### Finding a target volume per atom among crystals of three elements

A volume per atom of 13.800 Å³, within 0.700 Å³, is looked for among 12 crystals of three elements. Candidates are calculated singly with optB88-vdW in VASP.

Known values of mean atomic mass for all candidates are given in the following table.

```
candidate  structure  mean atomic mass (u)
SnSO          P4/nmm                    56
ZnCdSi         P-6m2                    69
B2AsN          P-6m2                    28
VMoN2           P312                    44
Lu2TlAg      Heusler                   166
ZnAgSi         P-6m2                    67
GaAu5P        P4/mmm                   155
TiSnS4         P-6m2                    49
AlSiTe          R-3m                    61
Pb2TeSe         R-3m                   155
Pb2TeS        P4/mmm                   144
TiAlRu2      Heusler                    69
```

For crystals of three elements, earlier results indicate that the volume per atom is mostly larger when the mean atomic mass is higher. This trend was applied when selecting candidates.

A first calculation for TiSnS4 yields 21.077 Å³. Too high a value is found, so the search moves to a lower mean atomic mass. For B2AsN, with 28 u, 13.710 Å³ is obtained. With this, the sought crystal is found, and no further candidates were calculated.